### Search among crystals that contain gallium for a target estimated Vickers hardness

Which of 12 crystals that contain gallium has an estimated Vickers hardness of 8.76 GPa, within 0.30 GPa? The estimated Vickers hardness is calculated for one candidate at a time, with PET-OMAD-S in UPET 0.3.1. For each candidate, the mean nearest-neighbour distance had already been calculated. These values are collected in the table below.

```
candidate	structure	mean nearest-neighbour distance (Å)
Ga5SbAsP3	R3m	2.3948
Ga2BP3	P3m1	2.1529
Ga3AlAs4	R3m	2.4528
Ga4SbAs2N	Pmm2	2.3217
Ga3InAs4	P-4m2	2.4823
AlGaIn3N5	Cm	1.9873
AlGa2In2Sb5	C222_1	2.6929
Al2GaPN2	Cm	1.9842
Al6Ga4In2As3P9	P1	2.3853
Ga4SbAs2P	P-42m	2.4390
GaInSb2	Ima2	2.6970
AlGa2InAs4	I-42m	2.4774
```

Earlier results for crystals that contain gallium show that those with a larger mean nearest-neighbour distance mostly have a lower estimated Vickers hardness. This was used to guide the choice of candidates.

The search begins with GaInSb2, which gives 3.44 GPa.

A crystal with a smaller mean nearest-neighbour distance is required, as the last value is too low. Ga2BP3, whose mean nearest-neighbour distance is 2.1529 Å, yields 8.68 GPa.

The target of 8.76 GPa is matched within the tolerance by this crystal, and the search was closed after two runs.